At what biaxial strain in the (0001) plane does the strain normal to the plane of Sr3Hf2SnO9 (P-3m1) reach −1.27 %, to within 0.10 %? Calculations with PET-OMAD-S in UPET 0.3.1 answer the question. Only certain settings are open to the calculations here, namely -1.6, -0.8, +0.8 and +1.6 %.

A first calculation at +0.8 % comes out at −0.64 %.

At this point the value is too high. It is well established that a crystal that is stretched in a plane usually gets thinner across it, so +1.6 % is the sensible next step. It gives −1.25 %.

That lies within the tolerance, and no further runs are needed.